For MoSeS (P-6m2), the mean nearest-neighbour distance is to be brought to 2.4508 Å, within 0.0010 Å, by varying the shear strain between [1-100] and [11-20]. Calculations with PBE+D3(BJ) in GPAW supply the values. Calculations are available only at 0, +1.8, +3.6 and +5.4 %.

The first run, at 0 %, gives 2.4635 Å. A value too high at the extreme setting leaves settings on one side only. Of these, +3.6 % comes next. Its result is 2.4501 Å. The search ends here, after two runs. The result is within the tolerance.